Problem: at which share of Cl replaced by I does the lattice parameter c of Cs2PtCl4 (P4/mmm) reach 4.70 Å, to within 0.02 Å? We answer this with PBEsol calculations in the unnamed plane-wave code. Keep in mind that calculations are available only at 0, 50, 75 and 100 %, so the answer has to be one of these settings.

The first run, at 50 %, gives 4.94 Å. The value is above the target. With only one point we cannot yet tell the direction, so we try 75 %, which gives 5.01 Å. We moved away from the target, so the next run is at 0 %, in the opposite direction. It gives 4.69 Å. This is within the tolerance, so the search stops here. An interpolation between the calculated points puts the exact value of 4.70 Å at roughly 2.0 %.